## Searching crystals that contain indium for a chosen formation energy

Here the goal is a formation energy of -0.45 eV/atom, to within 0.02 eV/atom, and the candidates are 10 crystals that contain indium. Using PBEsol in the unnamed code, we calculate them one at a time.

To guide the search, the mean atomic mass of each candidate is listed below:

| candidate | structure | mean atomic mass (u) |
|---|---|---|
| AlGa2In2P5 | R3m | 55.09 |
| InSe | rock salt | 96.90 |
| InAgS2 | I-42d | 71.70 |
| In5As2PN2 | R3m | 78.29 |
| AlGaIn2As2P2 | Fmm2 | 67.27 |
| InCuO2 | R-3m | 52.59 |
| In3Ag | P6_3/mmc | 113.08 |
| ZnInCuSe3 | Cm | 80.11 |
| In2TeS | P2_1/m | 97.32 |
| In2Co3Ag3Bi2 | Pmm2 | 114.80 |

For crystals that contain indium, earlier results show that mean atomic mass and formation energy tend to rise together: a higher mean atomic mass mostly means a higher formation energy. We use this to pick the next candidate.

First up is ZnInCuSe3, and its formation energy is -0.48 eV/atom.

Since the value falls short, we look for a higher mean atomic mass and choose InSe, with 96.90 u. Its result is -0.44 eV/atom.

That matches the target of -0.45 eV/atom, so this crystal is the one the search was after.